The volume per atom of Co2Ni3Cu3 (P4mm) depends on the biaxial strain in the (110) plane. The aim is a value of 10.819 Å³, within 0.010 Å³. The runs use PBEsol in VASP. Calculations are available only at -1, 0, +1 and +2 %.

Run 1 is at 0 % and gives 10.721 Å³.

A result that is too low calls for a change of setting. The change is chosen because stretching a crystal usually gives it more volume. +1 % is taken next. It yields 10.788 Å³.

Further in the same direction lies +2 %. The run there gives 10.849 Å³.

The search ends without a match. The results for the adjacent settings +1 % and +2 % bracket the target of 10.819 Å³. Both miss the tolerance. The nearer result is 10.849 Å³, from +2 %. A straight line between them crosses the target at about +1.5 %.